Picking one of the crystals that contain copper by its elastic constant C12

We look for an elastic constant C12 of 82.3 GPa, within 3.0 GPa, among 11 crystals that contain copper. Each candidate is calculated in turn with PET-MAD-S 1.6 in UPET.

From previous calculations, the formation energies of the candidates are:

```
candidate          formation energy (eV/atom)
ZrHfCu (I4mm)                          -0.140
Cu3Br4F2 (I4/mmm)                      -0.846
CdCu2SiSe4 (I-4)                       -0.458
ZrCuH6 (R-3m)                           0.057
YHfCu2Si4 (P4mm)                       -0.464
CuHg (CsCl type)                        0.189
Cu9Au2Pt (P-3m1)                       -0.077
AlCuSn2P4 (I-4)                        -0.272
K2CuBiF6 (P4/mmm)                      -2.394
InCuPdBi (P3m1)                        -0.170
Cu2HgSiS4 (I-4)                        -0.494
```

For crystals that contain copper, earlier results suggest that formation energy and elastic constant C12 rise together: a higher formation energy usually means a higher elastic constant C12. This is how the candidates are chosen.

Candidate 1 is YHfCu2Si4. The calculation gives 65.2 GPa. The value falls short, so the next choice is ZrCuH6, with a higher formation energy of 0.057 eV/atom. It comes out at 82.5 GPa. This crystal is the one that was looked for, so the search stops here.